The target is a maximum zone-centre phonon frequency without LO shift of 295.67 cm⁻¹ for Se2S (C2), within 0.50 cm⁻¹. We calculate with PBE+D3(BJ) in Quantum ESPRESSO 7.5 to locate the biaxial strain in the (001) plane that gives it. Runs are available at -3, -2, -1 and 0 % and at no other setting.

A first calculation at 0 % gives 304.89 cm⁻¹. With the first run at an end setting already too high, the search continues in the one direction left open. It tries -2 % and obtains 298.96 cm⁻¹. The linear estimate from the last two runs points to about -3.1 %, so we run at -3 %, the closest available setting. It yields 295.79 cm⁻¹. This falls inside the tolerance, and no further run is needed.